**Screening crystals of the Cu3Au type that contain aluminium by maximum zone-centre phonon frequency without LO shift**

Which of 8 crystals of the Cu3Au type that contain aluminium had a maximum zone-centre phonon frequency without LO shift of 335.6 cm⁻¹, within 3.0 cm⁻¹? We calculated one candidate after another with PET-MAD-S 1.6 in UPET.

Each candidate's mean nearest-neighbour distance, taken from earlier calculations, is given in the table.

| candidate | mean nearest-neighbour distance (Å) |
|---|---|
| YAl3 | 3.0054 |
| TiAl3 | 2.7993 |
| Al3Ir | 2.7187 |
| Al3Rh | 2.7062 |
| Al3Ag | 2.8339 |
| ScAl3 | 2.8977 |
| Al3Cu | 2.7375 |
| LiAl3 | 2.8285 |

Earlier results for crystals of the Cu3Au type that contain aluminium showed that those with a larger mean nearest-neighbour distance mostly had a lower maximum zone-centre phonon frequency without LO shift, and this guided the choice. We started with TiAl3, which gave 363.3 cm⁻¹. This was too high, so the next candidate had a larger mean nearest-neighbour distance: ScAl3, at 2.8977 Å. It gave 335.7 cm⁻¹. With this result the crystal was identified, and the search was complete.